## Matching a target effective hole mass within a set of crystals that contain carbon

The aim of this numerical experiment is to find, among 13 crystals that contain carbon, one whose effective hole mass is 0.650 mₑ within 0.070 mₑ. The effective hole mass is calculated with PBE in CP2K 2026.2, one candidate at a time.

Earlier calculations provide the band gap for every candidate, and these values are collected in the table below.

```
candidate          band gap (eV)
Si7SnC8 (F-43m)              1.5
TiC2O6 (C2)                  3.2
Si16Ge3C (P1)                0.4
Si4GeC5 (I-4)                1.7
MgCN2 (R-3m)                 3.8
Y2C2N4O (C2/c)               3.5
TiSi5C6 (P31m)               1.8
Si2GeCO8 (P3)                3.9
Si3CO8 (C2/m)                3.2
Si7GeC8 (R3m)                1.9
ZrSi4C5 (I-4)                1.9
LiCSN (P6_3mc)               4.4
Si2GePb3C6 (P31m)            1.0
```

In earlier results for crystals that contain carbon, those with a larger band gap have mostly shown a larger effective hole mass too, and the selection of candidates relies on this.

The calculation for MgCN2, the first candidate, yields 1.303 mₑ. Because the last result is too high, we move to TiC2O6, whose band gap of 3.2 eV is smaller. The calculation yields 2.551 mₑ. The result for TiC2O6 moved away from the target, contrary to the rule of thumb, so the band gap is evidently not the only factor. The search continues nonetheless. Since the result lies above the target, we turn to a crystal with a smaller band gap, namely Si16Ge3C at 0.4 eV. It gives 0.218 mₑ. The straight line through the last two results hits the target near 0.9 eV in band gap. Of the crystals left, Si2GePb3C6 is nearest, with 1.0 eV. It comes out at 0.312 mₑ. Since the result lies below the target, we turn to a crystal with a larger band gap, namely Si4GeC5 at 1.7 eV. It gives 0.476 mₑ. This is too low, so the next candidate should have a larger band gap. We choose Si7GeC8, whose band gap is 1.9 eV, and obtain 0.663 mₑ. This crystal thus meets the target within the tolerance, which concludes the search after six runs.